We calculate the volume per atom of 10 crystals of space group R-3c that contain oxygen one by one with LAK in VASP until one reaches 12.41 Å³ within 0.20 Å³.

Each candidate comes with a known mean atomic mass, collected in the table below.

```
candidate	mean atomic mass (u)
SrSnO3	50.87
LiNO3	13.79
AlBO3	17.16
CaCO3	20.02
LaScO3	46.37
InBO3	34.73
AgNO3	33.97
LaAlO3	42.78
TaAgO3	67.36
TaHO3	45.99
```

Earlier results establish a rule that holds for crystals of space group R-3c that contain oxygen: the mean atomic mass and the volume per atom mostly rise together. This rule steers the search.

We begin with TaHO3, which gives 9.11 Å³.

Since the result is too low, the next candidate has a higher mean atomic mass. We choose TaAgO3 (67.36 u) and obtain 12.53 Å³.

This crystal is the one the search looks for, so it ends here.